### Locating a wanted minimum optical phonon frequency among crystals that contain aluminium

This entry identifies which of 12 crystals that contain aluminium has a minimum optical phonon frequency of 34 cm⁻¹, within 4 cm⁻¹. It calculates the minimum optical phonon frequency for one candidate at a time with PET-OMAD-S in UPET 0.3.1.

The table below lists the bulk modulus for each candidate, taken from earlier calculations.

```json
[
  {"candidate": "Al2Cu2Se3S (C2)", "bulk modulus (GPa)": 74},
  {"candidate": "Al3Sn (C2/m)", "bulk modulus (GPa)": 63},
  {"candidate": "AlGaInN3 (Cm)", "bulk modulus (GPa)": 165},
  {"candidate": "Al4CuAu (I422)", "bulk modulus (GPa)": 107},
  {"candidate": "ScAlInAs3 (Imm2)", "bulk modulus (GPa)": 61},
  {"candidate": "AlGa4In3As8 (Pm)", "bulk modulus (GPa)": 59},
  {"candidate": "Al2CoCu (Heusler)", "bulk modulus (GPa)": 154},
  {"candidate": "Nb3Al8 (C2/m)", "bulk modulus (GPa)": 121},
  {"candidate": "Al3Rh2Ir (Cmmm)", "bulk modulus (GPa)": 203},
  {"candidate": "Sc6AlN7 (R-3m)", "bulk modulus (GPa)": 199},
  {"candidate": "AlBSbP (P3m1)", "bulk modulus (GPa)": 87},
  {"candidate": "AlGa3P3N (R3m)", "bulk modulus (GPa)": 96}
]
```

Among crystals that contain aluminium, a higher bulk modulus mostly goes with a higher minimum optical phonon frequency, according to earlier results. The search uses this to choose candidates.

The first result, for Nb3Al8, is 130 cm⁻¹.

The result exceeds the target. The search moves to a lower bulk modulus and takes AlGa4In3As8 (59 GPa), which gives 33 cm⁻¹.

The search ends here, after two runs, with this crystal as the answer.